Screening crystals of space group P4/mmm for a target elastic constant C33

Among 11 crystals of space group P4/mmm, the aim is to find one with an elastic constant C33 of 110.16 GPa, within 10.00 GPa. The elastic constant C33 is calculated with PBE in the unnamed code, one candidate at a time. The table below lists the formation energy for each candidate. These values come from earlier calculations.

```json
[
  {"candidate": "K2TaVO6", "formation energy (eV/atom)": -2.3455},
  {"candidate": "LiGe2BiO6", "formation energy (eV/atom)": -1.3910},
  {"candidate": "BaLaCu2O6", "formation energy (eV/atom)": -1.6543},
  {"candidate": "NaLaZr2O6", "formation energy (eV/atom)": -3.1351},
  {"candidate": "NaSc2AgTe4", "formation energy (eV/atom)": -0.8243},
  {"candidate": "Ba2TiPbO6", "formation energy (eV/atom)": -2.3408},
  {"candidate": "SrHfAl2O6", "formation energy (eV/atom)": -2.8735},
  {"candidate": "Mg6Zn2AlN", "formation energy (eV/atom)": 0.1992},
  {"candidate": "WSO6", "formation energy (eV/atom)": -0.8824},
  {"candidate": "BaSnTeO2", "formation energy (eV/atom)": -1.0898},
  {"candidate": "Ba2GaSbO6", "formation energy (eV/atom)": -2.1038}
]
```

Earlier results for crystals of space group P4/mmm show that the formation energy and the elastic constant C33 mostly move in opposite directions. This trend guides the choice of candidates. The first candidate is K2TaVO6. Its elastic constant C33 comes out as 372.81 GPa. The result is above the target. Moving to a higher formation energy leads to Mg6Zn2AlN, whose formation energy is 0.1992 eV/atom. The calculation gives 97.15 GPa. This result is too low. A crystal with a lower formation energy is taken next. This is NaSc2AgTe4, with a formation energy of -0.8243 eV/atom, and it gives 110.12 GPa. This crystal meets the target of 110.16 GPa within the tolerance. Three runs were needed in total.